### A crystal with the target refractive index among crystals of space group Immm that contain nitrogen

The aim of this search is a refractive index of 3.12 within 0.02 among 9 crystals of space group Immm that contain nitrogen. The refractive index of each candidate was calculated individually with PBEsol in VASP 6.6.1.

For reference, the candidates and their band gap, known from earlier calculations, are:

| candidate | band gap (eV) |
|---|---|
| Y2InN3 | 1.190 |
| Al2InN3 | 2.477 |
| Al2BN3 | 2.409 |
| ScAl2N3 | 1.260 |
| Sc2InN3 | 1.068 |
| Al2GaN3 | 2.632 |
| ScIn2N3 | 0.828 |
| Hf2SN2 | 2.002 |
| YAl2N3 | 1.261 |

I picked the next candidate using a trend seen in earlier results for crystals of space group Immm that contain nitrogen, where those with a larger band gap mostly have a lower refractive index.

For the first candidate, Y2InN3, the calculation gives 3.06. To raise the result, I turned to Sc2InN3, which has a smaller band gap of 1.068 eV. Its result is 3.09. A linear estimate from the last two points gives a band gap of about 0.946 eV, so I chose ScIn2N3, whose band gap of 0.828 eV is the nearest among the remaining candidates. This gives 3.11. This crystal is therefore the one I was looking for.